The task is to tune the pressure for Ti2Si3C5 (P3m1) until its band gap is 1.127 eV, give or take 0.007 eV. Each run is a PBEsol calculation in the unnamed plane-wave code. Only 0, 5, 10 and 20 GPa can be used as settings.

Starting at 0 GPa gives 1.164 eV. The first run used the setting at one end of the range, and its value came out too high. Only settings on one side remain, so 10 GPa is next. It gives 1.091 eV. A straight line through the last two runs reaches the target at about 5.1 GPa. The nearest available setting is 5 GPa. It gives 1.129 eV. Close enough. The search stops after three runs.